Consider 8 films with (001) faces that contain carbon. Using PBE in the unnamed code, we calculate the surface energy candidate by candidate until one reaches 1.4 J/m² within 0.1 J/m². The mean nearest-neighbour distance of every candidate is already known from earlier calculations, and the values are collected in the following table.

| candidate | crystal structure | film | mean nearest-neighbour distance (Å) |
|---|---|---|---|
| CO2(001) | P4_12_12 | 9.9 Å | 1.3385 |
| Hf2TiCN2(001) | I4/mmm | 20.6 Å | 2.1999 |
| TiC(001) | rock salt | 8.6 Å | 2.1218 |
| Ti6CN5(001) | Cmmm | 6.4 Å | 2.0718 |
| HfC(001) | rock salt | 11.6 Å | 2.2803 |
| Ta2C(001) | Fd-3m | 6.6 Å | 2.1580 |
| NbC(001) | rock salt | 17.9 Å | 2.2026 |
| HfTa2C3(001) | Immm | 4.8 Å | 2.2105 |

The search is guided by a trend seen in earlier results for films with (001) faces that contain carbon. In these, the ones with a larger mean nearest-neighbour distance mostly have a higher surface energy as well. First we calculate Hf2TiCN2(001) and obtain a surface energy of 1.0 J/m². That falls short, so we pick a candidate with a larger mean nearest-neighbour distance, namely HfC(001) (2.2803 Å), which yields 1.7 J/m². If the last two results are joined by a straight line, the target falls at a mean nearest-neighbour distance of about 2.2458 Å. The remaining candidate closest to this is HfTa2C3(001), with 2.2105 Å, and we find 3.8 J/m². This time the rule of thumb fails: HfTa2C3(001) lies further from the target than before, so the mean nearest-neighbour distance cannot be all that counts. The search continues. We are above the target and therefore move to a smaller mean nearest-neighbour distance. For NbC(001), at 2.2026 Å, we find 1.4 J/m². This crystal is therefore the one we were looking for.